We wish to identify which of 13 crystals that contain iron comes within 0.060 μB of a net spin moment per atom of 1.226 μB. Each candidate is calculated separately in VASP 6.6.1 with PBEsol. The table below lists the density of states near the Fermi level of each candidate, as known from earlier calculations.

| candidate | structure | DOS within 0.2 eV of the Fermi level (states/eV per atom) |
|---|---|---|
| Fe5Co4Ni | Cmmm | 0.98 |
| Mn2Fe2Co | I4mm | 1.01 |
| MnFePt6 | Fm-3m | 0.85 |
| Ca2FeTeO6 | Fm-3m | 0.36 |
| LaFeS3 | cubic perovskite | 0.79 |
| AlFeCoNi | P4mm | 0.92 |
| Fe2Co5Ni2Si | P4/mmm | 1.09 |
| MnCr4FeB4 | P4/m | 0.77 |
| MnFeB2 | Pmc2_1 | 0.50 |
| Fe5Ni2 | C2/m | 1.06 |
| FeNi6Pt | Fm-3m | 1.15 |
| Mn3Fe3GeSn | P-6m2 | 0.81 |
| FeCuPt2 | P4/mmm | 0.76 |

Within crystals that contain iron, earlier results show that the net spin moment per atom is mostly larger when the density of states near the Fermi level is higher. This observation guides the choice that follows.

1. The first candidate is MnCr4FeB4, with a calculated net spin moment per atom of 0.304 μB.
2. The result lies below the target. We therefore turn to Fe2Co5Ni2Si, which has a higher density of states near the Fermi level of 1.09 states/eV per atom, and obtain 1.195 μB.

With this result we have found the crystal we were looking for, and no further candidates need to be examined.